Among 11 sheets that contain bismuth, one with an energy above the bulk of 0.89 J/m² is wanted, to within 0.01 J/m². The energy above the bulk is obtained for each candidate in turn with PET-OMAD-S+D3(BJ), using UPET. Earlier calculations provide the layer spacing of every candidate, as listed in the following table.

```
candidate,form,layer spacing (Å)
BiSb3Te3Se3,2 layers,9.51
Bi2Se3,3 layers,9.30
CaBiS2F,2 layers,13.46
GeSnBi4Se8,2 layers,13.03
Bi2TeSe2,2 layers,9.42
Bi2S2O,2 layers,13.60
BiSbTe3,2 layers,9.86
Bi2Sb2Te3S3,2 layers,9.37
BiSb5Te9,2 layers,9.79
BiSb3Te6,2 layers,9.80
Bi2Sb4Te9,2 layers,9.81
```

Earlier results for sheets that contain bismuth show that those with a larger layer spacing mostly have a higher energy above the bulk. This trend, which holds for sheets that contain bismuth, guides the choice of candidates. The first candidate is GeSnBi4Se8, with an energy above the bulk of 0.66 J/m². Too low, so the search moves to a larger layer spacing. Bi2S2O, at 13.60 Å, yields 0.92 J/m². A linear estimate based on the last two results puts the required layer spacing at about 13.53 Å. The nearest candidate left is CaBiS2F, with 13.46 Å, and the calculation gives 0.89 J/m². The crystal sought has therefore been found, after three runs.